Which of 9 crystals that contain molybdenum has a maximum zone-centre phonon frequency without LO shift of 222.69 cm⁻¹, within 20.00 cm⁻¹? The maximum zone-centre phonon frequency without LO shift is calculated for one candidate at a time with PET-OMat-S in UPET.

As a guide, the mean atomic mass of each candidate, already known, is listed in the following table.

```
candidate	structure	mean atomic mass (u)
HfTi2MoC4	P2/m	52
W3Mo5N8	C2/m	71
NbMo3	P2_1/m	95
IrRu5WMo	Amm2	122
AlIrWMo	Pmmm	125
CrMo5N6	P-3m1	51
MoC	WC type	54
Li2Cu2MoS4	I-42m	41
VMoC2	R-3m	43
```

A guide for the search comes from earlier results for crystals that contain molybdenum. Within this group, a higher mean atomic mass mostly goes with a lower maximum zone-centre phonon frequency without LO shift.

The first candidate is NbMo3, with a maximum zone-centre phonon frequency without LO shift of 273.49 cm⁻¹.

The value is too high, so the search turns to a higher mean atomic mass: IrRu5WMo, at 122 u, gives 228.95 cm⁻¹.

The result matches the target of 222.69 cm⁻¹ within the tolerance, and this crystal is the one sought. The search ends after two runs.